Which biaxial strain in the (001) plane gives TiSi (rock salt) a mean nearest-neighbour distance of 2.5094 Å? The tolerance is 0.0020 Å. Runs with PBEsol in SIESTA settle this. Each run must use one of the settings -1.5, -1, -0.5 and 0 %.

A first calculation at 0 % yields 2.5219 Å. It is known that stretching a crystal usually moves its atoms apart. The value reached so far is too high. The next run therefore uses −0.5 %. Its result is 2.5092 Å. The result matches the target of 2.5094 Å within the tolerance. The search stops after two runs. By interpolation, the value of 2.5094 Å lies at about −0.492 %.